Band gap of NbCu3S4 (P-43m) as a function of share of S replaced by Se

The aim was to find the share of S replaced by Se at which the band gap of NbCu3S4 (P-43m) reached 1.595 eV, within 0.020 eV. This was answered with BLYP calculations in Quantum ESPRESSO 7.5. Relaxation of the structures had been done with PBEsol, ahead of the calculations listed here. No runs were possible between or beyond the listed settings, which were 0, 25, 50, 75 and 100 %.

The search began at 75 %, which gave 1.403 eV.

The result fell short of the target, but a single run gave no direction. A second run at 25 % gave 1.587 eV.

With this the target was reached within the tolerance. The search took two runs in total.